Using SevenNet-l3i5 in SevenNet 0.13.0, we calculated the surface energy of one candidate at a time, looking among 8 films that contain rhodium for a value of 1.4 J/m² within 0.1 J/m².

The table below lists the mean nearest-neighbour distance of each candidate, taken from earlier calculations.

```
candidate        crystal structure    film  mean nearest-neighbour distance (Å)
NiRhAs(100)                 P4/nmm   3.6 Å                                 2.36
PtRh(10-10)                   R-3m   5.5 Å                                 2.64
RhBi(10-10)              NiAs type   7.2 Å                                 2.75
RhRu3(010)                    Pmmn   4.3 Å                                 2.58
Co4Ni2Rh(11-20)                R3m   5.1 Å                                 2.35
RhIr3(100)                  I4/mmm   3.8 Å                                 2.50
RhPb2(101)                  I4/mcm  11.2 Å                                 2.80
Al2NiRh(110)                P4/mmm   6.2 Å                                 2.51
```

Earlier data on films that contain rhodium showed a larger mean nearest-neighbour distance mostly paired with a lower surface energy. The next candidate was chosen with this in mind.

Starting with RhRu3(010), we found a surface energy of 2.1 J/m². Since the last result was too high, a candidate with a larger mean nearest-neighbour distance was taken. For RhBi(10-10) (2.75 Å), 0.7 J/m² was obtained. From the last two results, a linear estimate gave a mean nearest-neighbour distance of about 2.67 Å. Of those not yet calculated, PtRh(10-10) was nearest at 2.64 Å. It gave 1.4 J/m². The value was close enough to 1.4 J/m², and the search stopped with this crystal.